The task is to find the biaxial strain in the (010) plane that brings the effective hole mass of TaReMo2S8 (Pmm2) to 0.649 mₑ, within 0.006 mₑ. Each run uses LDA in SIESTA 5.4.2. A separate method, PBE+D3(BJ), supplies the relaxed crystal structures used here. Only the settings -1, 0, +1 and +2 % are available for this search.

The initial setting is +2 %, and the result is 0.629 mₑ. The first result, from a setting at the end of the range, lies below the target. The remaining settings all lie on one side, and the search picks 0 % from them. This run returns 0.711 mₑ. Since the results at 0 % and +2 % bracket the target, the search continues at +1 %, between the two. This gives 0.647 mₑ. The value falls within the tolerance of the target, which ends the search. The runs, interpolated, reach exactly 0.649 mₑ at about +0.97 %.